The question was at which biaxial strain in the (0001) plane the mean nearest-neighbour distance of Hf3Ti2N5 (R-3m) would reach 2.181 Å, within 0.001 Å, and we answered it with PBE calculations in VASP. Only the settings -2.4, -1.6, -0.8 and 0 % are admissible for the calculations.

Our first try was at 0 %, which came out at 2.204 Å.

At this point the value was too high. We knew that stretching a crystal usually moves its atoms apart, so we moved to -1.6 %, which gave 2.189 Å.

From the last two runs, a linear estimate gave about -2.45 %. We could not run exactly there, so we took -2.4 % and got 2.181 Å.

That landed within the tolerance, which ended the search.